For V (bcc), which share of V replaced by W gives a mean nearest-neighbour distance of 2.740 Å, to within 0.008 Å? Calculations with PBE, run in SIESTA, will tell us. The runs are restricted to 0, 25, 50, 75 and 100 %, and no other settings can be used.

The first run, at 0 %, gives 2.604 Å.

At the extreme setting the value is too low. With no setting further out to try, the search has to continue on the opposite side, and 25 % is the next candidate. Its result is 2.643 Å.

We are getting closer but have not yet reached the target. A run further on, at 50 %, gives 2.676 Å.

A linear estimate from the last two runs puts the target at about 98 %. The nearest setting we can use is 100 %, giving 2.762 Å.

The results at 50 % and 100 % bracket the target. A run at 75 %, in between, gives 2.723 Å.

The target of 2.740 Å lies between the results for 75 % and 100 %, which are neighbouring settings, but neither result falls within the tolerance. The closer of the two is 75 %, with 2.723 Å. A straight line between the two results would reach the target at about 86 %.

For reference, all of the runs are collected in the following table in the order they were made.

| share replaced (%) | mean nearest-neighbour distance (Å) |
|---|---|
| 0 | 2.604 |
| 25 | 2.643 |
| 50 | 2.676 |
| 100 | 2.762 |
| 75 | 2.723 |